Finding the biaxial strain in the (100) plane that gives SiS2 (P2_1/c) its wanted band gap

For SiS2 (P2_1/c), we search for the biaxial strain in the (100) plane that yields a band gap of 3.00 eV within 0.01 eV, running PBE+D3(BJ) calculations in the unnamed plane-wave code. Runs are available at 0, +0.5, +1 and +1.5 % and at no other settings.

A first run at 0 % returns 2.92 eV. The initial run, at the extreme setting, undershoots. Since nothing lies further out, the search continues inward with +0.5 %, which returns 2.94 eV.

Still short of the target after a step in the right direction, the search proceeds to +1 % and finds 2.97 eV. Drawing a straight line through the two latest results puts the target near +1.50 %. At +1.5 %, the closest setting on offer, the result is 3.00 eV. This is within the tolerance of the target value, so the search ends.

The runs discussed above appear in order in the following table.

```json
[
  {"strain (%)": 0, "band gap (eV)": 2.92},
  {"strain (%)": 0.5, "band gap (eV)": 2.94},
  {"strain (%)": 1, "band gap (eV)": 2.97},
  {"strain (%)": 1.5, "band gap (eV)": 3.00}
]
```